Which of 12 crystals that contain manganese has a transverse speed of sound of 3.26 km/s, within 0.08 km/s? We calculate the transverse speed of sound for one candidate at a time with PBEsol in the unnamed plane-wave code. Earlier calculations give the volume per atom of each candidate:

| candidate | volume per atom (Å³) |
|---|---|
| MnFeNi5Pt (Pmmm) | 11.4 |
| Sr2MnPbO6 (P-3m1) | 14.7 |
| NbMn2Ge (Ama2) | 12.9 |
| MnPtGe (P6_3/mmc) | 14.4 |
| MnFeNi5Pd (Immm) | 11.4 |
| SrMnSeO6 (P312) | 12.4 |
| Mn2P (I4/mcm) | 10.5 |
| MgMnC2O6 (R-3) | 9.7 |
| Mn3Ge (Pm-3n) | 11.1 |
| YMnGa (P4/nmm) | 18.9 |
| MnGa2O4 (spinel) | 10.7 |
| Mn2TeSe (C222) | 25.6 |

For crystals that contain manganese, earlier results show that a larger volume per atom mostly goes with a lower transverse speed of sound. This guides the choice. Starting with MnPtGe, we obtain 1.76 km/s. The result falls short of the target, so a smaller volume per atom is needed. Mn2P has 10.5 Å³ and gives 3.71 km/s. That is too high. So we take a crystal with a larger volume per atom: NbMn2Ge, at 12.9 Å³. It gives 3.31 km/s. This crystal fits. No further candidate is needed.